Crystals that contain bromine with a prescribed effective hole mass

Among 10 crystals that contain bromine, the one sought has an effective hole mass of 1.020 mₑ, allowing 0.100 mₑ. Its effective hole mass is obtained candidate by candidate with r2SCAN+rVV10 in VASP. Structural relaxation preceded these calculations and was done with r2SCAN+D3(BJ).

Known values of the band gap from earlier calculations are collected for all candidates here.

| candidate | band gap (eV) |
|---|---|
| K2CdBr2F2 (P4/mmm) | 3.537 |
| BiBr (C2/m) | 0.829 |
| Be2Br3Cl (Cm) | 6.059 |
| WAsBr (P6_3mc) | 0.779 |
| SiBr4 (P2_1/c) | 4.619 |
| SrCaBr4 (P4/nmm) | 3.583 |
| Be4I5Br3 (P1) | 4.693 |
| SbSBr (Pnma) | 1.936 |
| Be2BrCl3 (Cm) | 6.578 |
| SrSnBr4 (P4/nmm) | 2.840 |

Among crystals that contain bromine, a larger band gap has mostly gone with a larger effective hole mass in earlier results, and the search uses this to choose.

The first candidate is Be4I5Br3, with an effective hole mass of 2.889 mₑ.

With the result too high, BiBr is chosen for its smaller band gap of 0.829 eV. It returns 0.450 mₑ.

A straight line through the last two results puts the target at a band gap of about 1.732 eV. Of the remaining candidates, SbSBr comes nearest (1.936 eV) and gives 0.738 mₑ.

The last two points, taken on a straight line, suggest a band gap of about 3.020 eV. The best remaining match is SrSnBr4, with 2.840 eV, and its result is 1.000 mₑ.

That value meets the target of 1.020 mₑ, so this crystal is the one looked for.